Search for the pressure that gives MgZnO2 (P3m1) the wanted lattice parameter c

For MgZnO2 (P3m1), the pressure was sought at which the calculated lattice parameter c equals 5.0294 Å within 0.0100 Å. All runs used PBE in the unnamed code. Only the settings 0, 5, 10 and 15 GPa were accessible in the calculations.

Starting at 0 GPa, the calculation yields 5.2035 Å. Because pressure usually shortens the lattice parameters, a result that is too high points to 5 GPa as the next setting. That run gives 5.1185 Å. A linear estimate from the last two points puts the target near 10.2 GPa, so the next run is at 10 GPa, the closest available setting. It yields 5.0356 Å. With this value inside the tolerance, the search is complete.